**Searching films that contain chlorine for a chosen electron affinity**

Our goal is an electron affinity of 0.69 eV, within 0.09 eV, among 8 films that contain chlorine. We compute the electron affinity of one candidate after another with PBE+D3(BJ) in SIESTA. The next table collects the band gap for each candidate, as found in earlier calculations.

| candidate | crystal structure | film | band gap (eV) |
|---|---|---|---|
| CsGeBr2Cl(010) | Cm | 4.0 Å | 3.095 |
| Ag2BrCl(11-20) | R-3m | 5.9 Å | 0.899 |
| K3BrCl2(001) | Immm | 13.8 Å | 4.529 |
| Rb2KCl3(110) | – | 8 Å, Rb at the surface | 4.692 |
| LiCl(001) | rock salt | 12.7 Å | 6.507 |
| KNa2Cl3(110) | – | 8 Å, Na at the surface | 3.507 |
| RbLaCl4(11-20) | R-3m | 10.2 Å | 3.847 |
| KCl(110) | – | 8 Å, K at the surface | 4.542 |

Earlier results for films that contain chlorine show that those with a larger band gap mostly have a smaller electron affinity. We use this to guide the choice. Our first choice, Rb2KCl3(110), yields 0.32 eV. Since the value lies below the target, we move to a smaller band gap and take K3BrCl2(001), at 4.529 eV. It yields 0.73 eV. This is the crystal we are looking for, so the search stops here.